The question is at which biaxial strain in the (0001) plane the mean nearest-neighbour distance of Cs2HfTiBr6 (P-3m1) comes to 2.871 Å, within 0.001 Å. It is settled by PBEsol calculations run in VASP 6.6.1. We can run at -3, -2, -1 and 0 %, nothing in between.

A first calculation at 0 % yields 2.882 Å. Next run: −1 %, chosen because the value is too high and stretching a crystal usually moves its atoms apart. It gives 2.877 Å. The last two runs give a linear estimate of about −2.2 %. Nearest available: −2 %, with 2.871 Å. Close enough to 2.871 Å, and the search stops here.

All runs above, in order of execution:

```
strain (%)	mean nearest-neighbour distance (Å)
0	2.882
-1	2.877
-2	2.871
```